Target density of states near the Fermi level across crystals of space group P-4m2

One at a time, 15 crystals of space group P-4m2 are calculated with LDA in CP2K until one reaches a density of states near the Fermi level of 0.431 states/eV per atom, within 0.050 states/eV per atom. The crystal structures were relaxed beforehand with PBEsol.

For guidance, the mean atomic mass of each candidate is given here.

| candidate | mean atomic mass (u) |
|---|---|
| Y2Cr2S3O3 | 42.6 |
| NaVCuN2 | 33.1 |
| Mg2Co3Ni3C2 | 42.6 |
| Y2Ti2S3O3 | 41.8 |
| KVCuN2 | 36.3 |
| RbVCuN2 | 45.6 |
| Cr3Fe3Ni2C2 | 46.5 |
| Cr3Fe3Ni2O2 | 47.3 |
| TiAlN2 | 25.7 |
| Cr3Fe3Ni2N2 | 46.9 |
| GaAsN2 | 43.2 |
| Mn3Co3Si2 | 49.7 |
| CsVCuN2 | 55.1 |
| CrAl2FeGe2 | 51.2 |
| In2Co3Ni3C2 | 60.7 |

The choice draws on earlier results for crystals of space group P-4m2: there, a higher mean atomic mass usually comes with a higher density of states near the Fermi level.

1. The first run, on CrAl2FeGe2, yields 1.440 states/eV per atom.
2. The value exceeds the target, which points to a lower mean atomic mass. KVCuN2, with 36.3 u, gives 0.468 states/eV per atom.

This crystal fits the target, and no further candidates are needed.